Goal: find which of 12 crystals that contain lanthanum has an effective electron mass of 0.72 mₑ, within 0.02 mₑ. Candidates are calculated one at a time with LDA in FLEUR. Relaxation of the structures was done earlier, with PBE.

The band gap of each candidate is known from earlier calculations:

```
candidate	band gap (eV)
LaYGa2O6 (P4/mmm)	2.9
LaScAl2O6 (Imm2)	3.6
LaLuAl2O6 (Imm2)	4.4
La4N3F3 (P2/m)	0.8
LaLuMgO4 (I4mm)	2.8
LaBeSbO (P4/nmm)	0.6
LaLuAl2O6 (I-42m)	3.8
LaAl2BiO6 (Imm2)	2.8
LaZnPO (P4/nmm)	0.5
KLaTeS (R3m)	1.6
LaTaPb2O6 (C2/m)	1.9
Li3LaSbP (P3m1)	0.3
```

The choice is guided by earlier results for crystals that contain lanthanum: there, a larger band gap mostly means a larger effective electron mass. Run 1, LaLuMgO4: 0.56 mₑ. Too low. We move to a larger band gap and take LaLuAl2O6 (I-42m) (3.8 eV), which gives 0.73 mₑ. This crystal fits the target within tolerance, so the search stops here.